Worked exercise: using LDA in GPAW, determine the pressure for which the lattice parameter c of NaYS2 (R-3m) equals 19.1894 Å to within 0.0200 Å. Runs are available at 0, 0.5, 1 and 2 GPa only, so the answer must be sought among these settings.

Starting at 0 GPa, the result is 19.3804 Å. It is known that pressure usually shortens the lattice parameters. With the present result too high, that points us towards 1 GPa, and the calculation there gives 19.2031 Å. This lies within the tolerance, so we are finished after two runs.